At which share of Ca replaced by Mg does the bulk modulus of CaO (rock salt) come to 141.9 GPa, to within 2.0 GPa? Calculations with PBEsol in VASP 6.6.1 are used to answer this. Calculations are available only at the following settings: 0, 25, 50, 75 and 100 %.

The initial setting is 25 %, and the corresponding result is 122.6 GPa.

This is below the target. Since a single run does not show which direction to take, a second run is made at 0 %. It gives 115.7 GPa.

A straight line through the last two runs reaches the target at about 95 %. The nearest available setting is 100 %, which gives 161.3 GPa.

From the last two runs, a linear estimate puts the target at about 57 %. Of the settings available, 50 % lies closest, and there the result is 131.1 GPa.

The straight line defined by the last two runs meets the target at approximately 68 %. The next run is therefore made at 75 %, the nearest available setting, giving 143.2 GPa.

The deviation from the target is within the tolerance, and the search stops here.

The runs described above are listed below in the order in which they were carried out.

```
share replaced (%)	bulk modulus (GPa)
25	122.6
0	115.7
100	161.3
50	131.1
75	143.2
```